We seek the biaxial strain in the (100) plane at which Al3B5N8 (C2) has a volume per atom of 8.83 Å³, to within 0.02 Å³. The answer comes from rev-vdW-DF2 calculations run in VASP. The accessible settings are limited to -1.5, 0, +1.5 and +3 %.

A first run at +3 % gives 8.99 Å³. Because stretching a crystal usually gives it more volume, the search can respond to a value that is too high in a definite way. It continues with 0 %. That run gives 8.76 Å³. A linear estimate from the last two results points to about +0.9 %. The closest setting that can be used is +1.5 %. It yields 8.88 Å³. Between 0 % and +1.5 % there is no further setting to try. The target of 8.83 Å³ lies between their results, yet both miss the tolerance. The nearer result, 8.88 Å³, belongs to +1.5 %. A linear estimate puts the crossing at about +0.9 %.